## Screening crystals that contain nitrogen for a given band gap

My goal was to find, among 10 crystals that contain nitrogen, one whose band gap comes to 1.271 eV within 0.080 eV. I ran r2SCAN calculations in GPAW for one candidate at a time. The atomic positions and cells were taken from a prior PBE relaxation.

The table below gives the mean atomic mass of each candidate, known before the search.

```
candidate         mean atomic mass (u)
Ge2N2O (Cmc2_1)                  37.85
Al4AsN3 (Pmm2)                   28.11
Ga2PN (P3m1)                     46.11
Al3InB2N6 (P3m1)                 25.12
Y2AlInN4 (P-4m2)                 46.96
In2AsN (P-4m2)                   79.64
YGa2N3 (P-3m1)                   45.06
AlIn2As2N (P3m1)                 70.08
YSc2InN4 (Cmmm)                  43.71
AlGa2N3 (P-3m1)                  34.74
```

For crystals that contain nitrogen, previous results suggest that a higher mean atomic mass tends to mean a smaller band gap, and I picked candidates accordingly. First up was Al4AsN3, at 0.000 eV. That was too low. I tried Al3InB2N6 next, with a mean atomic mass of 25.12 u, which is lower, and found 1.306 eV. So this is the crystal I was looking for, and I stopped after two runs.